Which of 10 crystals that contain zirconium reaches a volume per atom of 13.198 Å³, within 0.500 Å³? We answer by computing candidates in turn with PET-OMat-S+D3(BJ) in UPET 0.3.1.

The mean atomic mass is already known for every candidate, as listed below.

```
candidate,structure,mean atomic mass (u)
ZrHf3Se8,C2/m,104.87
ZrHf3S8,P-3m1,73.60
ZrS3,P2_1/m,46.85
Cs4ZrHfIBr11,Cm,100.40
ZrBrN,R-3m,61.71
ZrSiO4,I4_1/amd,30.55
Zr3SeS5,R3,56.99
ZrO2,P4_2/mnm,41.07
Zr4HfPtS12,C2/m,62.40
ZrCdBr2O2,P4mm,65.91
```

Earlier results for crystals that contain zirconium show that a higher mean atomic mass mostly goes with a larger volume per atom. This trend guides the choice of candidates. We start with ZrBrN, which gives 18.586 Å³. The value lies above the target, so we move to a lower mean atomic mass. ZrO2 has 41.07 u and gives 12.890 Å³. With 12.890 Å³, ZrO2 lies within the tolerance. The search ends after two runs.